This part of the report searches 10 crystals that contain indium for one with a minimum direct gap of 2.78 eV, within 0.10 eV, and the minimum direct gap of each candidate is calculated in turn with HSE06 in VASP.

The following table summarises the volume per atom of each candidate as known from earlier calculations.

| candidate | structure | volume per atom (Å³) |
|---|---|---|
| In4CdP4S | R3m | 25.671 |
| InBiO3 | Cm | 16.412 |
| In2CdO4 | spinel | 13.953 |
| InAgO2 | R-3m | 14.860 |
| InAlN2 | Pna2_1 | 12.650 |
| In3AuP2Te2 | P-4m2 | 29.213 |
| Al5InAs6 | P3m1 | 23.717 |
| AlIn6Sb7 | R3 | 34.140 |
| VInO4 | I4_1/a | 10.966 |
| YAlIn2N4 | Cmmm | 11.889 |

The choice of candidates was guided by earlier results for crystals that contain indium, which show that those with a larger volume per atom mostly have a smaller minimum direct gap.

1. The first candidate is VInO4, whose minimum direct gap comes out as 3.35 eV.
2. The result is too high, which points to a larger volume per atom. The next candidate is therefore InAgO2, with a volume per atom of 14.860 Å³, and it gives 2.54 eV.
3. The last two results give a straight line that reaches the target at a volume per atom of roughly 13.706 Å³, and In2CdO4, whose volume per atom of 13.953 Å³ is nearest among those left, gives 2.61 eV.
4. This is too low, so the next candidate should have a smaller volume per atom: InAlN2, with a volume per atom of 12.650 Å³, which gives 2.83 eV.

This meets the target of 2.78 eV within the tolerance, so the search ends with this crystal after four runs.